**Selecting one of the crystals that contain indium by its band gap**

Which of 10 crystals that contain indium has a band gap of 1.082 eV, within 0.070 eV? To answer this, we calculate the band gap of one candidate after another with rev-vdW-DF2 in CP2K 2026.2. Earlier calculations provide the formation energy for every candidate. These values are collected below.

| candidate | structure | formation energy (eV/atom) |
|---|---|---|
| NaInF4 | R-3m | −2.632 |
| Ga2In2Sb3As | R3m | −0.116 |
| GaIn3Sb4 | Amm2 | −0.085 |
| LiInSeS | I2_12_12_1 | −0.957 |
| Nb3In | Pm-3n | 0.036 |
| Ga2InN3 | Imm2 | −0.374 |
| Y3Al2InN6 | P31m | −1.274 |
| InGe2BiTe5 | R3m | −0.235 |
| ScInN2 | R3m | −0.931 |
| NaSrInHg | P4/nmm | −0.336 |

The choice is guided by a tendency seen in earlier results for crystals that contain indium: a higher formation energy mostly goes with a smaller band gap.

The first candidate is Ga2In2Sb3As. Its band gap comes out as 0.000 eV. As the result is too low, we proceed to ScInN2, whose formation energy of −0.931 eV/atom is lower. The calculation gives 0.880 eV. A linear estimate from the last two results places the target near a formation energy of −1.118 eV/atom. The closest remaining candidate is Y3Al2InN6, with −1.274 eV/atom. It yields 1.097 eV. The result matches the target of 1.082 eV within the tolerance, so this is the crystal we were looking for.